We want to find the biaxial strain in the (10-10) plane at which AlInCu2O4 (P-3m1) has a density of 5.942 g/cm³, allowing a tolerance of 0.010 g/cm³. The calculations use PBEsol in the unnamed plane-wave code. The calculations are restricted to the following settings: -2, -1, 0, +1 and +2 %.

We begin at 0 %, which yields 5.890 g/cm³.

Because stretching a crystal usually lowers its density, a result that is too low tells us which side of the range to try next. We therefore choose -2 % and obtain 6.002 g/cm³.

Based on a linear estimate through the last two runs, the target should lie at about -0.9 %. At -1 %, the nearest available setting, the result is 5.948 g/cm³.

The search is therefore complete after three runs.